### Dependence of the density of states near the Fermi level of Ti5Se4 (I4/m) on pressure

The pressure at which the density of states near the Fermi level of Ti5Se4 (I4/m) reaches 0.684 states/eV per atom, within 0.004 states/eV per atom, is determined from r2SCAN+SOC calculations performed with the unnamed plane-wave code. The geometries used here were obtained from an earlier relaxation with r2SCAN. Calculations were restricted to 0, 2.5, 5 and 7.5 GPa.

The search is started at 0 GPa, where 0.718 states/eV per atom is obtained.

The value from the first run at an extreme setting was found to be too high, which left settings on one side only. 2.5 GPa was taken next and gave 0.685 states/eV per atom. The tolerance is therefore satisfied, and the search was completed after two runs.